We screened 11 crystals of space group R-3m for a band gap of 4.2 eV, within 0.2 eV, by calculating one candidate at a time with PBEsol+D3(BJ) in GPAW. Earlier calculations had provided the formation energy for every candidate, as summarised in the following table.

| candidate | formation energy (eV/atom) |
|---|---|
| Na2BrCl | -1.8925 |
| LiHF2 | -2.3746 |
| HgPbS2 | -0.4224 |
| CdPbS2 | -0.6410 |
| CsICl2 | -1.4539 |
| AgHF2 | -1.1924 |
| NaInF4 | -2.6189 |
| CaSi2 | -0.4609 |
| B6As | -0.1656 |
| LiICl2 | -0.9616 |
| Cs2BrCl | -2.1013 |

The selection relied on a trend observed earlier for crystals of space group R-3m: where the formation energy was higher, the band gap was mostly smaller.

For CsICl2, calculated first, the band gap came out as 2.0 eV. The result fell short of the target, so a candidate with a lower formation energy was calculated next. For Cs2BrCl, with -2.1013 eV/atom, the result was 4.7 eV. A linear estimate based on the last two results gave a formation energy of about -1.9814 eV/atom. The candidate Na2BrCl, with -1.8925 eV/atom, was closest and resulted in 4.3 eV. This value fell within the tolerance, so the crystal was accepted and the search was concluded.